The aim was to find the pressure for which Al4CuPt (Cmmm) has a volume per atom of 15.3 Å³, to a tolerance of 0.1 Å³. Calculations were carried out with r2SCAN in VASP 6.6.1. Runs are available at 0, 3, 6, 9 and 12 GPa and at no other settings.

The search started at 0 GPa, where the value obtained was 16.7 Å³. It is known that pressure lowers the volume per atom. With the current value too high, the search moved to 3 GPa, where the result was 16.3 Å³. The last step moved in the right direction but not far enough, so the next calculation was made further on, at 9 GPa. It gave 15.7 Å³. A straight line through the last two points reaches the target at about 13.0 GPa. The nearest available setting is 12 GPa, which gave 15.4 Å³. With this value inside the tolerance, the search was concluded.